Problem: at which biaxial strain in the (010) plane does the minimum direct gap of MnSiN2 (Pna2_1) reach 1.448 eV, within 0.008 eV? Calculations with PBEsol in VASP answer this. Only the following settings are available for calculation: -1, -0.5, 0, +0.5 and +1 %.

At -0.5 %, the first run yields 1.407 eV.

Since the value is below the target and one run gives no direction, the next run is at +0.5 %. The result is 1.484 eV.

Fitting a straight line to the last two runs gives roughly +0.03 %. The closest setting is 0 %, where the value is 1.446 eV.

The deviation from the target 1.448 eV is within the tolerance. The search ends here.